**Dependence of the lattice parameter c of GaIn5As6 (Cm) on share of As replaced by N**

The share of As replaced by N is varied until the calculated lattice parameter c of GaIn5As6 (Cm) comes within 0.07 Å of 6.53 Å. All runs use PBE in VASP. Calculations can be carried out only at the following settings: 0, 33.3, 66.7, 83.3 and 100 %.

The search begins at 0 %, where the result is 7.49 Å. At the limit of the range the value obtained was higher than required. The search therefore moves inward to 33.3 %, for which the calculation gives 6.93 Å.

A straight line through the last two runs reaches the target at about 57 %. The nearest available setting, 66.7 %, gives 6.58 Å. This result lies within the tolerance, and the search ended.